## Selecting among crystals that contain sulfur by maximum zone-centre phonon frequency without LO shift

The aim is to find, among 10 crystals that contain sulfur, one whose maximum zone-centre phonon frequency without LO shift equals 270.1 cm⁻¹ within 4.0 cm⁻¹. Candidates are calculated one at a time with r2SCAN, using VASP 6.6.1.

The following table lists the volume per atom of the candidates, taken from earlier calculations.

| candidate | structure | volume per atom (Å³) |
|---|---|---|
| Mg2SeS | P3m1 | 24.326 |
| Mg2HgSeS2 | P3m1 | 24.840 |
| Hg3SeS2 | P3m1 | 27.315 |
| InAgS2 | I-42d | 24.588 |
| MnCr2S4 | spinel | 18.530 |
| Hg4TeSe2S | P3m1 | 30.213 |
| MgHgS2 | R-3m | 24.081 |
| PtSnS4 | P2/m | 20.249 |
| Ca2MgS3 | P-3m1 | 21.213 |
| Cd4TeS3 | P-4m2 | 27.675 |

For crystals that contain sulfur, earlier results indicate that the maximum zone-centre phonon frequency without LO shift is mostly lower where the volume per atom is larger. This trend guides the search.

As the first candidate, PtSnS4 has a maximum zone-centre phonon frequency without LO shift of 381.4 cm⁻¹. To lower the result, we select Cd4TeS3, with a larger volume per atom of 27.675 Å³. Its value is 274.0 cm⁻¹. The search is thus complete after two runs, with this crystal as the result.